Which of 13 crystals of space group P4/nmm has a maximum zone-centre phonon frequency without LO shift of 264.78 cm⁻¹, within 10.00 cm⁻¹, is determined by calculating the maximum zone-centre phonon frequency without LO shift for one candidate at a time with PET-MAD-S 1.6 in UPET. Values of volume per atom from earlier calculations are available for all candidates. They are given below.

```
candidate  volume per atom (Å³)
TiWN                     11.959
NbPdGe                   16.649
NaCdSi                   23.114
SrCaF4                   14.844
VAlN                     10.966
LiBe2Ge2                 14.437
MgAgP                    17.634
VPdGe                    14.742
NaCuS                    16.550
TaPdGe                   16.700
PdMoGe                   15.665
WMoSi4                   13.305
KCdSb                    31.985
```

The choice is guided by earlier results for crystals of space group P4/nmm, in which a larger volume per atom mostly came with a lower maximum zone-centre phonon frequency without LO shift.

A value of 553.51 cm⁻¹ is calculated for the first candidate, TiWN. A larger volume per atom is sought because the last value is too high. The candidate NaCdSi (23.114 Å³) is taken and gives 220.22 cm⁻¹. As the last value lies below the target, TaPdGe, with a smaller volume per atom of 16.700 Å³, follows. It yields 233.73 cm⁻¹. With the result too low, SrCaF4 is calculated next, as its volume per atom of 14.844 Å³ is smaller. The value obtained is 407.94 cm⁻¹. By linear estimate, the target corresponds to a volume per atom of about 16.369 Å³. The next candidate is therefore NaCuS, whose volume per atom is 16.550 Å³. It gives 260.52 cm⁻¹. The crystal sought is thereby found, and no further candidates are examined.